The question is which of 15 crystals that contain molybdenum reaches a volume per atom of 21.9 Å³, within 0.4 Å³. Each candidate is calculated in turn, with MACE-MPA-0 in MACE 0.3.16. The candidates, with their known mean atomic mass:

\begin{tabular}{lr}
\hline
candidate & mean atomic mass (u) \\
\hline
NbMo2CN2 (Pm) & 54.1 \\
Hf2Ti2MoN5 (Imm2) & 61.9 \\
HfTa2MoC4 (R3m) & 85.5 \\
TaMoN (P4/nmm) & 97.0 \\
TiCu2Mo (P4mm) & 67.7 \\
Sr2NiMoO6 (I4/m) & 42.6 \\
VMo3N4 (P6\_3/mmc) & 49.4 \\
CoCuPtMo9 (P4mm) & 98.4 \\
KYMo2O6 (P-6m2) & 41.6 \\
VMoSe4 (Pc) & 77.1 \\
Co7W3Mo3 (R3m) & 96.3 \\
TaNbMo2 (P2/m) & 116.4 \\
WMoSb2 (P-3m1) & 130.8 \\
YTaWMo3 (R3m) & 123.6 \\
Mg2MoSiO7 (Cm) & 25.9 \\
\hline
\end{tabular}

For crystals that contain molybdenum, earlier results link mean atomic mass and volume per atom. A higher mean atomic mass mostly comes with a larger volume per atom. The choice below follows this.

The first candidate, TaNbMo2, gives 16.8 Å³.

This is too low. The next choice is WMoSb2, whose mean atomic mass is higher, at 130.8 u. It gives 21.6 Å³.

This crystal is the one sought. The search ends.